Following the minimum direct gap of CaO (rock salt) as the biaxial strain in the (110) plane changes, up to the target value

We want the biaxial strain in the (110) plane at which CaO (rock salt) has a minimum direct gap of 4.72 eV, give or take 0.01 eV. To find it we run HLE17 calculations with VASP 6.6.1. The crystal structures were relaxed beforehand with HSE06, and these calculations start from those structures. Keep in mind, though, that runs are possible at -3.6, -2.4, -1.2 and 0 % and nowhere in between.

Beginning at 0 %, the result is 4.88 eV.

The first run lay at the limit of the available settings, and its value is too high. Of the settings left, -2.4 % is taken next. The result is 4.78 eV.

Following a straight line through the last two results lands us near -3.8 %. Running at the closest setting, -3.6 %, we get 4.72 eV.

So we have hit the target of 4.72 eV within the tolerance, and it took three runs in total.